Which of 11 crystals of space group Cmmm has a Fermi velocity of 7.55 ×10⁵ m/s, within 0.10 ×10⁵ m/s? Candidates are calculated one by one with PBEsol in Elk 10.4.9. Structures come from an earlier relaxation with PBE.

For all candidates, the mean atomic mass is available beforehand:

```
candidate  mean atomic mass (u)
WMo                         140
NbMo                         94
TiSi                         38
ZrSi                         60
TaMo                        138
NbW                         138
TaNb                        137
HfSi                        103
MoSi                         62
NbRe                        140
TaSi                        105
```

For crystals of space group Cmmm, a higher mean atomic mass has mostly come with a higher Fermi velocity in earlier results, and the choice uses this.

First up: ZrSi. Result: 4.31 ×10⁵ m/s. Too low. A crystal with a higher mean atomic mass comes next: WMo, at 140 u. It gives 7.58 ×10⁵ m/s. The search ends here, after two runs. This crystal is the one sought.